### A worked search: matching a target density of states near the Fermi level among films with (010) faces that contain germanium

Here we search 10 films with (010) faces that contain germanium for one with a density of states near the Fermi level of 0.70 states/eV per atom, with a tolerance of 0.02 states/eV per atom. Each step is a PBE calculation in GPAW 26.7.0 for a single candidate. The following table collects the mean nearest-neighbour distance of each candidate from earlier calculations.

| candidate | crystal structure | film | mean nearest-neighbour distance (Å) |
|---|---|---|---|
| Pt4SiGe(010) | C2/m | 6.0 Å | 2.439 |
| ScGe(010) | Cmcm | 15.2 Å | 2.732 |
| Si3Ge5C2(010) | Cm | 5.5 Å | 2.090 |
| WSiGe(010) | Cmmm | 4.0 Å | 2.573 |
| NiPtGe2(010) | Pmc2_1 | 12.1 Å | 2.420 |
| WMoSi3Ge(010) | Amm2 | 6.9 Å | 2.554 |
| TiNbGe2(010) | Cmmm | 9.5 Å | 2.633 |
| Si6GeC(010) | Cm | 9.3 Å | 2.125 |
| W3Si5Ge(010) | Fmm2 | 6.9 Å | 2.533 |
| SiGeC(010) | C2/m | 6.9 Å | 1.786 |

For films with (010) faces that contain germanium, earlier results suggest that a larger mean nearest-neighbour distance usually goes with a higher density of states near the Fermi level. This helps us decide which candidate to try.

Starting with Si6GeC(010), we get a density of states near the Fermi level of 0.25 states/eV per atom. We are below the target, so we go to TiNbGe2(010), whose mean nearest-neighbour distance of 2.633 Å is larger. This gives 0.70 states/eV per atom. This crystal matches the target closely enough, and the search is complete.